r2SCAN calculations in VASP, one candidate at a time, are used to find which of 11 crystals that contain zinc has a minimum direct gap of 1.39 eV to within 0.09 eV. Structures were relaxed beforehand with PBEsol. Each candidate's mean atomic mass is known in advance, as follows:

| candidate | structure | mean atomic mass (u) |
|---|---|---|
| ZnS | zinc blende | 48.7 |
| CaMgZn4As4 | P2/m | 62.6 |
| ZnCdSe2 | P-4m2 | 83.9 |
| K6ZnS4 | P6_3mc | 38.9 |
| MgZnTe2 | Cm | 86.2 |
| Mg2ZnCdO4 | Pmm2 | 36.3 |
| ZnHgSeS | R3m | 94.3 |
| MgTi2ZnO6 | Cm | 28.1 |
| MgZnHg3Te5 | Imm2 | 132.9 |
| CdZnS2 | P-6m2 | 60.5 |
| ZnPb2SeS2 | P3m1 | 103.8 |

In earlier results for crystals that contain zinc, mean atomic mass and minimum direct gap mostly move in opposite directions: a higher mean atomic mass goes with a smaller minimum direct gap. The next candidate is chosen on that basis.

1. ZnHgSeS is calculated first and gives 0.65 eV.
2. The result is too low. Moving to a lower mean atomic mass, ZnCdSe2 at 83.9 u gives 1.36 eV.

That is within the tolerance around the target of 1.39 eV, so this crystal is the answer. The search took two runs.